The aim is to find which of 15 crystals that contain zirconium has a formation energy of -1.44 eV/atom, to within 0.10 eV/atom. The formation energy is calculated for one candidate at a time with PBE in Quantum ESPRESSO. For reference, the table below lists the mean nearest-neighbour distance of every candidate from previous calculations.

\begin{tabular}{lrr}
\hline
candidate & structure & mean nearest-neighbour distance (Å) \\
\hline
BaZrS3 & P6\_3/mmc & 2.7423 \\
ZrHfPb2O6 & Cm & 2.1223 \\
ZrTa2NbN4 & Cmmm & 2.2194 \\
Zr2CN & Imma & 2.3215 \\
SrCaZr2O6 & Cmmm & 2.1918 \\
Sr2ZrTiO6 & Fm-3m & 2.1598 \\
Zr2HfTiO8 & P-1 & 2.0276 \\
Zr2HfCN2 & P3m1 & 2.2923 \\
Zr2MnAl & Heusler & 2.8511 \\
ZrPtSiGe & Pmn2\_1 & 2.5680 \\
ZrTiSi2 & P-6m2 & 2.5531 \\
ZrVMnOs & F-43m & 2.6845 \\
ZrTiO4 & I-4m2 & 1.9965 \\
ZrTi2N3 & Immm & 2.1418 \\
ZrTiMo2Si4 & Pmm2 & 2.5874 \\
\hline
\end{tabular}

Earlier results for crystals that contain zirconium show that those with a larger mean nearest-neighbour distance mostly have a higher formation energy, which guides the choice of candidate.

The search starts with ZrTiO4, which gives -3.20 eV/atom. This is too low, so a crystal with a larger mean nearest-neighbour distance is tried next: Zr2CN, whose mean nearest-neighbour distance is 2.3215 Å. It gives -1.39 eV/atom. This crystal is therefore the one that was looked for, and no further candidates need checking.